Choosing among crystals of space group Cmmm that contain ruthenium by electron mean free path at 300 K

In this exercise, the electron mean free path at 300 K of 8 crystals of space group Cmmm that contain ruthenium is calculated one candidate at a time, using PBEsol in the unnamed plane-wave code, until one comes within 1.0 nm of 10.8 nm.

The following table gives the Drude plasma energy for each candidate, as found in earlier calculations.

| candidate | Drude plasma energy (eV) |
|---|---|
| Al3RhRu2 | 6.188 |
| CuRuMo2 | 6.242 |
| IrRuO4 | 3.480 |
| RuW | 4.893 |
| Al3NiRu2 | 4.846 |
| V5Ru | 6.224 |
| Al3CuRu2 | 4.447 |
| Al3PtRu2 | 5.090 |

Earlier results for crystals of space group Cmmm that contain ruthenium show that those with a higher Drude plasma energy mostly have a shorter electron mean free path at 300 K, and we use this to guide the choice.

We start with V5Ru. Its electron mean free path at 300 K is calculated to be 5.5 nm. Since the value is too low, we try Al3RhRu2, whose Drude plasma energy is lower at 6.188 eV. The result is 10.9 nm. The search ends with Al3RhRu2, whose value of 10.9 nm is within the tolerance.